## Number of layers required for a target electron affinity in PbSe (Cmcm)

This search finds the number of layers for which PbSe (Cmcm) reaches an electron affinity of 3.68 eV, with a tolerance of 0.02 eV. Runs use rev-vdW-DF2 in Quantum ESPRESSO. Permitted settings for the runs are 1, 2, 3 and 4 layers. Intermediate values are not available.

The search begins at 1 layer, with a result of 3.29 eV.

The opening run at the end of the available range fell short of the target. With one side excluded, 3 layers is tried next. It gives 3.67 eV. That meets the target within the tolerance. The search stops here after two runs.